In this example we search for a value of the pressure. At that value, the density of Zr2HfTiO8 (Amm2) should be 7.204 g/cm³, give or take 0.030 g/cm³. We use PBE in VASP for every run. Keep in mind that only a few settings are available. They are 0, 4, 8, 12 and 16 GPa.

We begin at 0 GPa. The first run gives 6.654 g/cm³.
The current value is too low. Here the physics helps, since pressure raises the density. The next setting is therefore 8 GPa. It gives 6.967 g/cm³.
We are getting closer. To reach the target, we go further, to 12 GPa. This yields 7.101 g/cm³.
Draw a straight line through the last two runs. It reaches the target at about 15.1 GPa. The nearest available setting is 16 GPa, which gives 7.223 g/cm³.
That is what we wanted. The target of 7.204 g/cm³ is reached within the tolerance, and the search ends after four runs.